**Finding the pressure at which SO2 (Aea2) reaches a target effective electron mass**

At which pressure does the effective electron mass of SO2 (Aea2) come to 1.8 mₑ, within 0.1 mₑ? This is determined with EV93 in VASP 6.6.1. Structural relaxation was carried out beforehand with HSE06+D3. Computations were restricted to 0, 1.5, 3 and 6 GPa.

A first run at 0 GPa gives 3.2 mₑ.

The first run, at the limit of the available settings, gave too high a value. Only the settings on one side are left, and 1.5 GPa is tried next: 2.5 mₑ.

A straight line through the last two runs reaches the target at about 3.0 GPa. The nearest available setting, 3 GPa, gives 2.2 mₑ.

From a straight line through the last two results, the target lies at about 5.0 GPa. We run at 6 GPa, the nearest setting available, and obtain 1.8 mₑ.

The target of 1.8 mₑ is thus met within tolerance, after four runs.